Using PBEsol in the unnamed plane-wave code, we look for the biaxial strain in the (0001) plane at which the volume per atom of Ti2Ta2VC5 (R-3m) comes to 10.31 Å³, with a tolerance of 0.02 Å³. Our runs are limited to the settings -1.5, -0.75, 0, +0.75 and +1.5 %.

The first run, at +0.75 %, gives 10.21 Å³.

So far the result is too low. We know that stretching a crystal usually gives it more volume. This points to +1.5 %, which yields 10.31 Å³.

The search stops here, with two runs in total, because this value matches 10.31 Å³ closely enough.